### Maximum atomic spin moment among films that contain nickel

Using PBEsol in Quantum ESPRESSO 7.5, the maximum atomic spin moment of 14 films that contain nickel is calculated one candidate at a time until one lies within 0.1 μB of 1.7 μB. For each candidate, the density of states near the Fermi level from earlier calculations is given in the table.

| candidate | crystal structure | film | DOS within 0.2 eV of the Fermi level (states/eV per atom) |
|---|---|---|---|
| NiAgAu(0001) | – | 14 Å, Ni at the surface | 1.29 |
| Ni2Rh3(001) | – | 9 Å, Ni at the surface | 1.48 |
| Ni2Au3(111) | – | 12 Å, Ni at the surface | 1.49 |
| FeCo2NiB2(110) | Fmm2 | 3.6 Å | 0.97 |
| FeNiPt2(110) | – | 8 Å, Ni at the surface | 0.83 |
| AlFeNi2(110) | – | 8 Å, Fe at the surface | 0.86 |
| NiCu(100) | C2/m | 6.2 Å | 1.12 |
| MnNi(110) | CsCl type | 4.1 Å | 0.65 |
| Ni2Cu(100) | I4/mmm | 4.9 Å | 1.62 |
| Co3Ni(001) | – | 14 Å, Ni at the surface | 1.19 |
| Mn5Ni2Pd3Ge5(10-10) | – | 10 Å, Ni at the surface | 0.52 |
| CoNi2CuPt(001) | – | 12 Å, Pt at the surface | 1.32 |
| FeNi2(110) | – | 7 Å, Fe at the surface | 1.39 |
| Co2Ni3(001) | Immm | 6.1 Å | 1.06 |

Earlier results for films that contain nickel show that those with a higher density of states near the Fermi level mostly have a smaller maximum atomic spin moment. This trend guides the choice of candidates.

For the first candidate, Ni2Rh3(001), the maximum atomic spin moment comes out as 0.8 μB. Below the target, the search moves to a lower density of states near the Fermi level and takes Co3Ni(001) (1.19 states/eV per atom). This gives 1.7 μB. The crystal matches the target value 1.7 μB within the tolerance, which ends the search.